At which pressure does the lattice parameter a of Ag4TeSe (Pc) reach 7.7882 Å, within 0.0003 Å? We answer this with PET-OMat-S calculations in UPET. Our setup supports runs at 0, 0.5, 1 and 1.5 GPa only.

We start at 1 GPa and obtain 7.7875 Å. The value lies below the target. A single run gives no direction, so we try 1.5 GPa next and obtain 7.7882 Å. With the result inside the tolerance around the target of 7.7882 Å, the search finishes after two runs.